Searching crystals with the spinel structure for a given band gap

Using AM05 in SIESTA, I calculate the band gap of one candidate at a time until one of 11 crystals with the spinel structure reaches 4.0 eV, within 0.2 eV. For the structures themselves I relied on a prior relaxation with PBEsol.

For every candidate I already know the mean atomic mass, as the following table shows.

| candidate | mean atomic mass (u) |
|---|---|
| ZnAl2O4 | 26.19 |
| CuRh2O4 | 47.62 |
| ZnNi2O4 | 35.25 |
| Mn2SiO4 | 28.85 |
| Ni2CuO4 | 34.99 |
| MgAl2O4 | 20.32 |
| Mg2GeO4 | 26.46 |
| Ni2SiO4 | 29.92 |
| Mg2SiO4 | 20.10 |
| GeNi2O4 | 36.29 |
| Co2SiO4 | 29.99 |

Among crystals with the spinel structure, a higher mean atomic mass mostly goes with a smaller band gap, as earlier results show. This tells me which candidate to try.

For Mg2GeO4, the first crystal I calculate, the result is 3.2 eV.

The result lies below the target. Next I take MgAl2O4, with a lower mean atomic mass of 20.32 u, and obtain 5.3 eV.

The linear estimate from the last two results is a mean atomic mass of about 24.12 u. Among the remaining crystals, ZnAl2O4 with 26.19 u is nearest, and its result is 4.1 eV.

With this crystal I have found the one with 4.0 eV, after three runs in all.